This section searches 10 silver-doped crystals for one whose change in volume per atom is 4.066 %, within 0.100 %. Each candidate is calculated in turn with PET-OMat-S in UPET.

The following table lists the distance to the site's neighbours of each candidate, taken from earlier calculations.

```
candidate,crystal structure,defect,mean distance to neighbours (Å)
ZnCdTeSe,R3m,"Ag-doped, cell of 28 atoms",2.7400
Si3GeO8,Immm,"Ag-doped, cell of 36 atoms",2.0101
ZnGa2S4,P-42m,"Ag-doped, cell of 28 atoms",2.5014
Mg4H7F,Amm2,"Ag-doped, cell of 24 atoms",2.0197
AlInCdO4,R3m,"Ag-doped, cell of 28 atoms",2.2262
AlInHgSe2S2,C2,"Ag-doped, cell of 35 atoms",2.6282
ZnAl2O4,spinel,"Ag-doped, cell of 56 atoms",2.1470
MgZnO2,Pmc2_1,"Ag-doped, cell of 32 atoms",2.2746
LaIrSi3,I4mm,"Ag-doped, cell of 25 atoms",2.5319
AlRu,CsCl type,"Ag-doped, cell of 32 atoms",2.7044
```

Since earlier results for silver-doped crystals show that those with a larger distance to the site's neighbours mostly have a smaller change in volume per atom, the distance to the site's neighbours of each candidate offered a guide to where its change in volume per atom would lie. The first result is that of Ag-doped ZnGa2S4: 1.929 %. With the value too low, a candidate with a smaller distance to the site's neighbours follows. Ag-doped Mg4H7F, whose distance to the site's neighbours is 2.0197 Å, gives 2.623 %. This is below the target, and Ag-doped Si3GeO8 is chosen next for its smaller distance to the site's neighbours of 2.0101 Å. It yields 4.123 %. The crystal therefore meets the condition, and no further candidates need to be checked.